For SiGe2Sn (R3m), which biaxial strain in the (0001) plane brings the density to 4.88 g/cm³? We accept a result within 0.01 g/cm³. Calculations are done with LDA, using VASP. Only -0.8, 0, +0.8 and +1.6 % can be used as settings.

The search begins at 0 %, where the value is 5.01 g/cm³. We try +0.8 % next, because the value is too high and stretching a crystal usually lowers its density. The run gives 4.94 g/cm³. The linear estimate from the last two runs is about +1.49 %. We take +1.6 %, the closest available setting. The result is 4.88 g/cm³. The result lies within the tolerance, so the search is over.

The table lists all runs described above, in the order they were made.

```
strain (%)  density (g/cm³)
0                      5.01
0.8                    4.94
1.6                    4.88
```